Using PBE in SIESTA 5.4.2, I searched for the biaxial strain in the (001) plane at which Ba2Ti2Co2As4O (I4/mmm) has a maximum atomic spin moment of 0.641 μB, with a tolerance of 0.010 μB. In practice, runs were possible at the following settings and no others: -1.2, 0, +1.2 and +2.4 %.

Starting at +2.4 % gives a value of 0.682 μB. The first run used the setting at one end of the available range, and the value it gave was too high. This meant that only the settings on one side of it were left to try, so the next run used +1.2 %, which gave 0.638 μB. Since this is within the tolerance, the search stopped at this point, having taken two runs.